# Biaxial strain in the plane normal to [111] required for a target shortest interatomic distance in CsPbBr3 (cubic perovskite)

Task: find the biaxial strain in the plane normal to [111] at which the shortest interatomic distance of CsPbBr3 (cubic perovskite) reaches 2.990 Å, within 0.001 Å. Calculations with PBE in the unnamed plane-wave code answer this. Calculations can be set up at -2.5, -2, -1.5, -1 and 0 % and at no other settings.

Starting at -1 % gives 2.995 Å. The current value is too high, and stretching a crystal usually moves its atoms apart. The search therefore moves to -2 %. The result there is 2.988 Å. A straight line through the last two runs reaches the target near -1.71 %. The nearest available setting, -1.5 %, gives 2.991 Å. This is close enough to 2.990 Å. The search is complete.